We look for a crystal among 8 crystals that contain tin whose band gap is 1.06 eV, to within 0.02 eV. Each candidate is calculated in turn with HSE12, using VASP. Before these calculations, all structures were relaxed with r2SCAN.

For all candidates, the mean atomic mass is known in advance. The values are as follows.

| candidate | mean atomic mass (u) |
|---|---|
| SnO2 (Pbca) | 50 |
| Cu2HgSnSe2S2 (Fmm2) | 84 |
| Cu2HgSnSeS3 (Cm) | 78 |
| Si7Sn (P-4m2) | 39 |
| Cu2HgSnS4 (I-42m) | 72 |
| SiSnPb2Sb4 (I-4) | 131 |
| Cu2HgSnSe4 (I-42m) | 95 |
| Zn2Cu4GeSnSe8 (Amm2) | 76 |

In earlier results for crystals that contain tin, crystals with a higher mean atomic mass were mostly found to have a smaller band gap. This is taken into account when selecting the next candidate.

The search begins with SiSnPb2Sb4. Its calculated band gap is 0.00 eV.

To bring the value up, we go to a lower mean atomic mass. The candidate Cu2HgSnSe4, at 95 u, gives 0.60 eV.

A straight line through the last two results places the target at a mean atomic mass of about 67 u. The closest remaining candidate is Cu2HgSnS4 (72 u), which gives 1.07 eV.

This crystal therefore meets the requirement, which completes the search.